I wanted to know at which biaxial strain in the plane normal to [001] the pressure of BeTe (zinc blende) would come to 0.8 GPa, within 0.1 GPa. This was worked out with r2SCAN calculations in the unnamed plane-wave code. Runs were possible only at the settings -3, -2.5, -1.5, -1 and -0.5 %, so the calculations were limited to these values.

I started at -1.5 %, which gave 1.2 GPa. At this point the value was too high. From physics, stretching a crystal lowers the pressure in it. Following this, -0.5 % was run next and gave 0.4 GPa. From a straight line through the two most recent runs, the target lay at about -1.00 %. The next run was made at -1 %, the nearest available setting, and gave 0.8 GPa. As this was close enough to 0.8 GPa, the search was finished.